# Screening crystals of the CdI2 type for a chosen minimum optical phonon frequency

Out of 14 crystals of the CdI2 type, which has a minimum optical phonon frequency of 240 cm⁻¹, within 20 cm⁻¹? I computed candidates one after another with r2SCAN+D3(BJ) in VASP 6.6.1.

Earlier calculations give the volume per atom of each candidate:

```
candidate,volume per atom (Å³)
ZrTe2,30.733
PdO2,11.229
SiS2,18.049
SnSe2,26.287
HfS2,22.180
HfTe2,30.704
NiO2,9.709
PtSe2,20.958
HfO2,13.689
PtO2,11.501
SnS2,22.916
TiTe2,26.982
SiSe2,21.475
ZrSe2,25.521
```

The choice uses a trend from earlier results for crystals of the CdI2 type: where the volume per atom is larger, the minimum optical phonon frequency is mostly lower.

SnS2 goes first and gives a minimum optical phonon frequency of 209 cm⁻¹. As the value fell short of the target, SiSe2, whose volume per atom is smaller at 21.475 Å³, was calculated next and gave 134 cm⁻¹. SiSe2 breaks the rule of thumb and moves away from the target. The volume per atom isn't everything. As the value fell short of the target, SiS2, whose volume per atom is smaller at 18.049 Å³, was calculated next and gave 241 cm⁻¹. It matches 240 cm⁻¹, which ends the search after three runs.